Using UPET 0.3.1 with PET-OMat-S, several runs were made to find the biaxial strain in the (001) plane at which GaP (zinc blende) has a volume per atom of 20.23 Å³, allowing a difference of 0.05 Å³. It should be kept in mind that runs are possible only at -3, -2, -1 and 0 %.

A first run is made at −3 %, and it gives 20.13 Å³. At this stage the value is too low. Since stretching a crystal usually gives it more volume, the search moved to −1 %, and the calculation there gave 20.62 Å³.

Since the target falls between the values at −3 % and −1 %, a run is made at −2 %, which lies in between. This gives 20.38 Å³. The target of 20.23 Å³ lies between the results for −3 % and −2 %, which are neighbouring settings, but neither result is within the tolerance. The closest is −3 %, with 20.13 Å³. A straight line between the two results reaches the target at about −2.6 %.